Among 11 crystals of space group Pm, one with a volume per atom of 10.6 Å³ (tolerance 0.3 Å³) is sought. Candidates are calculated one after the other with r2SCAN in VASP. For all candidates, the mean atomic mass is known in advance. The values are as follows.

```
candidate      mean atomic mass (u)
Ba4Ge2TeSe4S3                  88.2
Si5GeN8                        23.2
TiSn2Pb3O9                     70.1
CoPd3Si3Ge                     66.9
Al7CoNi4Pt2                    62.3
LaLuAl2O6                      46.4
TiV2WO8                        38.5
HfSi2GeO8                      36.3
Ga3In2B3N8                     36.5
In2NiAg3                      102.0
WPbO5                          67.3
```

For crystals of space group Pm, previous results indicate that the volume per atom is mostly larger where the mean atomic mass is higher. This trend is used to choose candidates.

The search begins with Ga3In2B3N8. Its calculated volume per atom is 10.1 Å³. Since the value is too low, the next candidate is LaLuAl2O6, with a higher mean atomic mass of 46.4 u. Its result is 12.1 Å³. A straight line through the last two results places the target at a mean atomic mass of about 39.0 u. The closest remaining candidate is TiV2WO8 (38.5 u), which gives 10.5 Å³. This crystal is the one sought, and the search ends with three runs in total.